**Searching among crystals that contain beryllium for a crystal with a target volume per atom**

This experiment searches 13 crystals that contain beryllium for a volume per atom of 8.02 Å³, allowing 1.00 Å³ either way. Each candidate is calculated separately with PBE, using the unnamed plane-wave code.

The table gives the known mean atomic mass of all candidates.

```
candidate             mean atomic mass (u)
Sr3Be4 (Pm-3m)                          43
Zn3BeSe4 (P3m1)                         65
Sr2BeTe3 (P3m1)                         95
Be2CdO3 (P-3m1)                         30
Ba2Be (antifluorite)                    95
BeMo (CsCl type)                        52
Be3H (Cu3Au type)                        7
Be3Se2O (P-62m)                         33
NaBe (Fd-3m)                            16
BeS (I4_1md)                            21
BeWN4 (I4_1/a)                          41
Be3B2Se (P6/mmm)                        21
BeI (rock salt)                         68
```

A guide for the search comes from earlier results for crystals that contain beryllium. Within this group, a higher mean atomic mass mostly goes with a larger volume per atom.

The first candidate is Be2CdO3, with a volume per atom of 10.26 Å³. Since the value is too high, the next crystal should have a lower mean atomic mass. The choice is BeS, at 21 u, and it yields 18.75 Å³. The rule of thumb fails for BeS, whose result moved away from the target. The mean atomic mass is not all that counts, and further candidates are tried. Since the value is too high, the next crystal should have a lower mean atomic mass. The choice is Be3H, at 7 u, and it yields 7.35 Å³. The result matches the target of 8.02 Å³ within the tolerance, and this crystal is the one sought. The search ends after three runs.